**Matching a target elastic constant C11 within crystals of two elements**

This entry searches 10 crystals of two elements for one whose elastic constant C11 is 932.08 GPa to within 10.00 GPa. Candidates are calculated one after another with LDA, using Quantum ESPRESSO. Earlier calculations give the volume per atom of each candidate, as listed in the table below.

| candidate | volume per atom (Å³) |
|---|---|
| YHg (CsCl type) | 23.8 |
| SnS (rock salt) | 23.1 |
| BeSe (zinc blende) | 16.4 |
| BaSe (rock salt) | 34.2 |
| BN (R3m) | 8.6 |
| CaTl (CsCl type) | 26.4 |
| CdS (wurtzite) | 24.0 |
| Li3Cd (Fm-3m) | 16.5 |
| MgO (rock salt) | 9.0 |
| SiGe (P3m1) | 20.8 |

Within crystals of two elements, previous results suggest that a larger volume per atom usually comes with a lower elastic constant C11, so the volume per atom serves as a guide.

The first candidate is Li3Cd, with a calculated elastic constant C11 of 31.71 GPa. To bring the result up, a crystal with a smaller volume per atom is needed, and MgO, with a volume per atom of 9.0 Å³, gives 327.40 GPa. That is too low, so a crystal with a smaller volume per atom is chosen next: BN, whose volume per atom is 8.6 Å³. It gives 925.28 GPa. The calculation for BN gives 925.28 GPa, close enough to 932.08 GPa. In all, three runs were needed.